Candidates from a set of 11 crystals that contain lithium are calculated one at a time with r2SCAN in VASP, until one shows a band gap of 2.8 eV within 0.1 eV. We use crystal structures that were previously relaxed with PBEsol.

We list the known mean atomic mass of all candidates below.

| candidate | mean atomic mass (u) |
|---|---|
| LiNbCl6 (R-3) | 39.07 |
| LiS (P-62m) | 19.50 |
| LiNbO3 (P4mm) | 29.57 |
| LiCo2AgO4 (C2/m) | 37.08 |
| LiTaO3 (Pnma) | 47.18 |
| Li2O (Pn-3m) | 9.96 |
| Li2MnF6 (P4_2/mnm) | 20.31 |
| LiLaGeP2 (Pmmm) | 56.09 |
| LiTbSi (half-Heusler) | 64.65 |
| LiAg2Cl6 (P321) | 48.38 |
| LiPd2Ge (Heusler) | 73.10 |

Among crystals that contain lithium, a higher mean atomic mass mostly goes with a smaller band gap in earlier results. We use this trend to choose the next candidate.

1. Starting with LiTbSi, we find a band gap of 0.0 eV.
2. Since the result is too low, the next candidate has a lower mean atomic mass. For LiNbO3 (29.57 u), we obtain 2.3 eV.
3. The last two results place the target at a mean atomic mass of about 21.94 u on a straight line. Nearest among the remaining crystals is Li2MnF6 (20.31 u), which gave 3.2 eV.

Search terminated without result. From the results so far and the search rule, the sought crystal should have a mean atomic mass between 20.31 u and 29.57 u. None of the untried candidates falls in this interval. Closest value obtained: 3.2 eV, for Li2MnF6.